## Matching a wanted band gap within crystals of space group Cc

The band gap of 11 crystals of space group Cc is to be calculated with PBEsol in VASP, one candidate at a time, until one meets 0.552 eV within 0.100 eV. The candidates and their mean nearest-neighbour distances, known from earlier calculations, are listed below.

| candidate | mean nearest-neighbour distance (Å) |
|---|---|
| MgAg2GeTeS3 | 2.371 |
| TaNb3P4 | 2.515 |
| Ga2PbO4 | 1.905 |
| Ni3IrSi4 | 2.299 |
| BaBrClO6 | 1.715 |
| Ga3As2N | 2.129 |
| Ga3Sb2N | 2.195 |
| ScAlGaN3 | 1.932 |
| Ga3P2N | 2.095 |
| GaIn2AsP2 | 2.434 |
| WMoN2 | 2.147 |

Among crystals of space group Cc, a larger mean nearest-neighbour distance has mostly gone with a smaller band gap in earlier results, which helped direct the search.

The first calculation, for TaNb3P4, yields 0.000 eV. To raise the result, we choose a crystal with a smaller mean nearest-neighbour distance, GaIn2AsP2 at 2.434 Å, which gives 0.587 eV. That places it within the tolerance, and the search concludes after two runs.